### Screening crystals of two elements by density

Which of these 14 crystals of two elements has a density of 15.21 g/cm³, within 0.60 g/cm³? I calculate the density one candidate at a time, with r2SCAN in VASP 6.6.1.

The mean atomic mass is known in advance for all candidates:

```
candidate  structure  mean atomic mass (u)
CaCl2           Pbcn                  37.0
CrF2          P2_1/c                  30.0
ZrO2        I4_1/amd                  41.1
PtRu         WC type                 148.1
PtW           P4/mmm                 189.5
CuRh            Cmmm                  83.2
FePt            R-3m                 125.5
Ta3Ge5        P4/mmm                 113.2
Nb3In          Fm-3m                  98.4
Al3Ag           Cmmm                  47.2
W2C             Pbcn                 126.6
AgAu2      CdI2 type                 167.3
TaPt       CsCl type                 188.0
Si7C           P-4m2                  26.1
```

Previous results for crystals of two elements link mean atomic mass and density. Those with a higher mean atomic mass mostly have a higher density, and I choose on that basis.

Starting with AgAu2: 15.92 g/cm³.

The result is above the target, so the next pick has a lower mean atomic mass. That is PtRu, with 148.1 u, and it gives 17.01 g/cm³.

The result for PtRu moved away from the target, against the rule of thumb. So the mean atomic mass is not all that counts. I continue. To lower the result, the search moves to a lower mean atomic mass with W2C (126.6 u), which gives 16.95 g/cm³.

Too high. Moving to a lower mean atomic mass, the next choice is Ta3Ge5 (113.2 u), which yields 11.21 g/cm³.

Linear estimate: the target lies near a mean atomic mass of 122.5 u. The closest remaining candidate is FePt (125.5 u), which gives 14.90 g/cm³.

This crystal meets the target. Done after five runs.